Using r2SCAN in VASP, we look for the pressure at which PbTiO3 (P4mm) reaches a band gap of 1.93 eV, allowing 0.01 eV either way. Runs can only be done at the following settings: 0, 4, 8 and 12 GPa.

The first run, at 0 GPa, gives 2.04 eV. With the first run at one end of the range and its value too high, the remaining choices all lie on one side. Running 8 GPa gives 1.89 eV.

A straight line through the last two runs reaches the target at about 5.9 GPa. The nearest available setting is 4 GPa, which gives 1.93 eV. This is close enough to the target of 1.93 eV, which ends the search after three runs.